Goal of this search: a density of 6.625 g/cm³ for La2ScInO6 (P2_1/c), with a tolerance of 0.020 g/cm³. The setting varied is pressure. Calculations use r2SCAN in the unnamed code. Each run must use one of the listed settings. These are 0, 3, 6 and 9 GPa.

The first run, at 0 GPa, gives 6.466 g/cm³. Our value is too low. Because pressure raises the density, the search moves toward 6 GPa. That run gives 6.691 g/cm³. The linear estimate from the last two runs is 4.2 GPa. Nearest to that is 3 GPa, which gives 6.581 g/cm³. At this point the search stops. Neither 3 GPa nor 6 GPa is within the tolerance, although 6.625 g/cm³ lies between their results. The two are neighbours. Closest is 3 GPa, with 6.581 g/cm³. Interpolating linearly gives about 4.2 GPa for the target.